### Finding the pressure at which TiTaO4 (Cmmm) reaches a target lattice parameter c

Here the pressure is varied until the lattice parameter c of TiTaO4 (Cmmm) comes to 2.9499 Å, allowing 0.0020 Å either way. Each run is a PBEsol calculation in VASP 6.6.1. Only the following settings can be run: 0, 2.5, 5, 7.5 and 10 GPa.

The first run, at 0 GPa, gives 2.9836 Å. The value so far is too high. Since pressure usually shortens the lattice parameters, the next setting to try is 5 GPa, which gives 2.9607 Å. The linear estimate from the last two runs is about 7.4 GPa. The nearest setting I can use is 7.5 GPa, and it gives 2.9485 Å. That is within tolerance of the target, so the search stops here.